Goal: find the biaxial strain in the (0001) plane at which the band gap of HfSnS4 (P-3m1) reaches 1.846 eV, within 0.004 eV. We run G0W0@PBE calculations in ABINIT 10.8.3. Before these calculations, another method, PBE+D3(BJ), relaxes the crystal structures. We can run the calculations only at -1.2, 0, +1.2 and +2.4 %.

Starting point 0 %. Result: 1.855 eV.

That is too high, and one run does not show which way to go. A second run at -1.2 % gives 1.944 eV.

The last change takes us further off. A run at +1.2 %, on the other side, yields 1.844 eV.

That is within the tolerance. The search takes three runs in total.

An interpolation between the runs puts an exact 1.846 eV near +0.98 %.